### Screening crystals with the fcc structure by Debye temperature

Here the task is to find, among 12 crystals with the fcc structure, a crystal with a Debye temperature of 75.57 K, within 10.00 K. The Debye temperature is calculated in UPET 0.3.1 with PET-OMat-S, candidate by candidate.

Previous calculations provide the volume per atom for all candidates.

```
candidate  volume per atom (Å³)
Tc                       14.474
Al                       16.425
Hf                       22.396
Ac                       45.447
Pd                       15.328
Rh                       14.040
Y                        32.331
Cu                       11.782
Zr                       23.187
Ag                       17.861
Pt                       15.626
Sc                       24.658
```

For crystals with the fcc structure, previous results indicate that the Debye temperature is mostly lower where the volume per atom is larger. The search uses this to select candidates.

The calculation for the first candidate, Y, yields 198.04 K. Since the value is too high, Ac is chosen next for its larger volume per atom of 45.447 Å³. It yields 80.49 K. It is thus the crystal that was looked for.